The question was which of 10 crystals that contain molybdenum has a formation energy of -1.825 eV/atom, within 0.100 eV/atom. The formation energy was calculated with LAK in VASP, for one candidate at a time.

Known values of the mean atomic mass for all candidates are listed below.

```
candidate	mean atomic mass (u)
HfMoN2 (P-6m2)	75.6
WMoSi2Ge2 (Cmmm)	80.2
CdMoSnO6 (P312)	47.0
TiCu2AgMo (I4mm)	75.8
MoPbO4 (I4_1/a)	61.2
NbCo2Mo (Cmmm)	76.7
WMoO6 (P4mm)	47.0
ZrMoCN (R3m)	53.3
Na2MoO4 (spinel)	29.4
MoN (NiAs type)	55.0
```

In the search, use was made of earlier results for crystals that contain molybdenum, which show that a higher formation energy is mostly found together with a higher mean atomic mass. The search was started with HfMoN2, which gave -0.965 eV/atom. The result exceeded the target, and MoN, whose mean atomic mass was 55.0 u, was chosen for its lower mean atomic mass. It gave -0.389 eV/atom. The rule of thumb did not hold for MoN: its result lies further from the target. So more than the mean atomic mass counts, and further candidates were calculated. To bring the result down, Na2MoO4 was taken next, as its mean atomic mass of 29.4 u is lower. It gave -2.374 eV/atom. Too low a result was obtained, and the next candidate, CdMoSnO6, was picked for its higher mean atomic mass of 47.0 u. Its result is -1.884 eV/atom. The search ended with CdMoSnO6: its value of -1.884 eV/atom meets the target, after four runs.